Finding the right strain along [0001] under uniaxial stress for a chosen mean nearest-neighbour distance in AlInSbN (P3m1)

At which strain along [0001] under uniaxial stress does the mean nearest-neighbour distance of AlInSbN (P3m1) reach 2.1790 Å, give or take 0.0006 Å? Calculations with PBE in GPAW can answer that. Results can be obtained for -2, -1, 0, +1 and +2 % and nothing in between.

A first calculation at 0 % yields 2.1765 Å. The value so far is too low. Since stretching a crystal usually moves its atoms apart, the next setting to try is +2 %, which gives 2.1824 Å.

Drawing a straight line through the last two results puts the target near +0.8 %. We take +1 %, the closest setting on offer, and get 2.1793 Å. That is close enough, and the search ends.